The question is which of 9 crystals of two elements has a density of 5.2 g/cm³, within 0.2 g/cm³. It is answered by calculating the density of the candidates one by one, with PBE+SOC in VASP.

The following table lists the mean atomic mass of each candidate, which is already known.

| candidate | mean atomic mass (u) |
|---|---|
| Cu3Au (Cu3Au type) | 96.9 |
| SrTe (CsCl type) | 107.6 |
| GaAs (zinc blende) | 72.3 |
| KBr (rock salt) | 59.5 |
| CsBr (CsCl type) | 106.4 |
| RbBr (CsCl type) | 82.7 |
| KBr (CsCl type) | 59.5 |
| KZn (CsCl type) | 52.2 |
| NbAs (rock salt) | 83.9 |

For crystals of two elements, the mean atomic mass and the density have mostly risen together in earlier results: a higher mean atomic mass went with a higher density. The next candidate is chosen on this basis. The first candidate is CsBr, for which a density of 4.2 g/cm³ is obtained. A higher mean atomic mass should bring the value up, so SrTe is chosen, with 107.6 u. Its result is 5.2 g/cm³. The target, 5.2 g/cm³, is met within the tolerance, so the search ends with this crystal after two runs.